The question for HgPbSeS (R3m) is at which pressure its density reaches 8.915 g/cm³, within 0.020 g/cm³. I am answering it with PBEsol calculations in VASP. I have set up calculations at 0, 1, 2 and 4 GPa only. Settings between these values are not possible.

I started at 2 GPa, which gives 9.179 g/cm³.

The value so far was too high. Since pressure raises the density, I moved to 1 GPa, on the side this points to, and obtained 9.051 g/cm³.

Drawing a straight line through the last two results, I estimate the target at roughly −0.1 GPa. I ran the closest available setting, 0 GPa, and got 8.916 g/cm³.

This meets the target within the tolerance, so I concluded the search after three runs.

The following table gathers the runs discussed above, listed in the sequence in which I performed them.

| pressure (GPa) | density (g/cm³) |
|---|---|
| 2 | 9.179 |
| 1 | 9.051 |
| 0 | 8.916 |